Search among crystals of three elements for a given shear modulus

Which of these 11 crystals of three elements reaches a shear modulus of 81 GPa within 3 GPa? Running them in turn with SevenNet-l3i5 in SevenNet 0.13.0.

Below is the volume per atom for every candidate, taken from earlier calculations.

```
candidate	structure	volume per atom (Å³)
BaNbO3	cubic perovskite	14.3
Sc2ZnO4	spinel	12.2
Mg2AgAu	P4/mmm	18.3
Zn3CdO4	Pm-3m	11.2
ZrHfN	P-42_1m	16.0
YAl3N4	Cmmm	10.0
HfTaSi	Ima2	17.4
TaNb2In	P2/c	19.8
CuAg2Sb	Pmm2	18.5
VWSi4	C2/m	13.2
TaCoSi	half-Heusler	15.1
```

Earlier results on crystals of three elements: as the volume per atom rises, the shear modulus mostly falls. A larger volume per atom usually means a lower shear modulus. This guides which candidate to try. Began with Mg2AgAu, which gives 11 GPa. Too low a result points to a smaller volume per atom, and YAl3N4, at 10.0 Å³, is calculated next, yielding 81 GPa. This is the crystal we were looking for. The search ends.